**Exercise: setting the transverse strain of Cu2ZnSnS4 (I-42m) by changing the strain along [001] under uniaxial stress**

Using r2SCAN in GPAW 26.7.0, we search for the strain along [001] under uniaxial stress at which the transverse strain of Cu2ZnSnS4 (I-42m) equals -0.27 % within 0.06 %. Keep in mind that runs exist for -1.6, -0.8, +0.8 and +1.6 % only.

Starting at -0.8 %, we obtain 0.31 %.
At this point the result is too high, and a crystal that is stretched in one direction usually shrinks across it. The search therefore continues with +0.8 %, which yields -0.30 %.
We are within the tolerance now, so the search stops here after two runs.